# Searching among crystals of space group Pmm2 for a target transverse speed of sound

Which of 11 crystals of space group Pmm2 has a transverse speed of sound of 3.10 km/s, to within 0.09 km/s? We calculate the transverse speed of sound with MACE-MPA-0 in MACE, one candidate at a time. We already have the volume per atom for each candidate from previous calculations:

\begin{tabular}{lr}
\hline
candidate & volume per atom (Å³) \\
\hline
In3Cu4Sn & 18.330 \\
Nb7MoN8 & 10.890 \\
CeAuBiSb & 26.140 \\
TaCd2SbAs4 & 28.724 \\
TaCo8NiMo2 & 11.794 \\
Co2NiRh & 11.912 \\
Zn2Cd2GeSnO8 & 12.814 \\
CaCdAsI & 38.440 \\
SrCaNb2O6 & 13.466 \\
CdHg3Te3S & 34.377 \\
FeCo2Ni4Cu & 11.219 \\
\hline
\end{tabular}

The choice is guided by what earlier results show for crystals of space group Pmm2, namely that a larger volume per atom mostly comes with a lower transverse speed of sound.

The search begins with CdHg3Te3S, which gives 1.41 km/s. The result lies below the target. We therefore move to In3Cu4Sn, with a smaller volume per atom of 18.330 Å³, and obtain 1.48 km/s. Since this falls short, we choose a candidate with a smaller volume per atom, namely Nb7MoN8 (10.890 Å³). Its result is 4.21 km/s. A linear estimate based on the last two results suggests a volume per atom of about 13.915 Å³. We therefore calculate SrCaNb2O6, whose volume per atom of 13.466 Å³ is the nearest remaining, and find 3.45 km/s. There is no match, then. According to both the search rule and the results in hand, the crystal we want ought to have a volume per atom somewhere between 13.466 Å³ and 18.330 Å³. None of the untried candidates lies between those values. Of everything computed, SrCaNb2O6 came closest, at 3.45 km/s.